This section looks for one among 12 crystals that contain bismuth with a formation energy of -0.581 eV/atom, within 0.090 eV/atom. Candidates are calculated one at a time with PBE in Quantum ESPRESSO 7.5.

Earlier calculations give the volume per atom for every candidate. They are listed below.

```json
[
  {"candidate": "NiAuSnBi", "structure": "P3m1", "volume per atom (Å³)": 21.727},
  {"candidate": "BaMnBiAs", "structure": "I4/mmm", "volume per atom (Å³)": 28.989},
  {"candidate": "Ni3Sn2Bi2", "structure": "Cm", "volume per atom (Å³)": 19.945},
  {"candidate": "ScFeBi2O6", "structure": "R3", "volume per atom (Å³)": 13.554},
  {"candidate": "La2TiBiO6", "structure": "P4/mmm", "volume per atom (Å³)": 15.082},
  {"candidate": "HgGeBiAs", "structure": "R3m", "volume per atom (Å³)": 31.658},
  {"candidate": "YBi", "structure": "rock salt", "volume per atom (Å³)": 31.646},
  {"candidate": "K4BiAsO5", "structure": "Amm2", "volume per atom (Å³)": 22.539},
  {"candidate": "Ba2PbBiO6", "structure": "C2/m", "volume per atom (Å³)": 16.743},
  {"candidate": "TiAlBi2O6", "structure": "P4/mmm", "volume per atom (Å³)": 11.790},
  {"candidate": "BiVO4", "structure": "P-4m2", "volume per atom (Å³)": 12.351},
  {"candidate": "Ba2TaBiO6", "structure": "Fm-3m", "volume per atom (Å³)": 16.273}
]
```

Earlier work on crystals that contain bismuth gives a rule. A larger volume per atom mostly means a higher formation energy. The search follows this rule.

The first calculation is for La2TiBiO6. Its formation energy is -2.315 eV/atom. The result is too low. The next candidate is BaMnBiAs, with a larger volume per atom of 28.989 Å³. It gives -0.623 eV/atom. That matches the target. No further crystal needs to be checked.